## The longitudinal speed of sound of crystals of space group Pmm2: finding a match to a target

One at a time, 11 crystals of space group Pmm2 are calculated with r2SCAN in GPAW until one has a longitudinal speed of sound of 3.30 km/s, within 0.10 km/s.

Earlier calculations supply the following values of volume per atom:

| candidate | volume per atom (Å³) |
|---|---|
| Zn2Hg2SeS3 | 23.4 |
| ZnCdTeSe | 28.4 |
| AlGaSbAs | 25.9 |
| AlGaSbP | 24.6 |
| ZnHgSeS | 24.2 |
| ZnHgTeSe | 28.7 |
| Cd2Hg2SeS3 | 26.7 |
| ZnCdHg2SeS3 | 24.9 |
| Si11Ge | 20.4 |
| ZnCdSeS | 23.8 |
| SiGe | 21.5 |

For crystals of space group Pmm2, earlier results link a larger volume per atom to lower values of longitudinal speed of sound in most cases, which guides the choice of candidate.

First comes Cd2Hg2SeS3, which gives 3.52 km/s. This is above the target. A candidate with a larger volume per atom should help, and ZnCdTeSe has one, at 28.4 Å³. Its result is 3.71 km/s. Against the rule of thumb, ZnCdTeSe moved the result away from the target. The volume per atom alone does not decide, and the search continues. Since the value was too high, the next candidate had a larger volume per atom. This was ZnHgTeSe, with a volume per atom of 28.7 Å³, and it gave 3.32 km/s. This is the crystal that was looked for, and the search ends.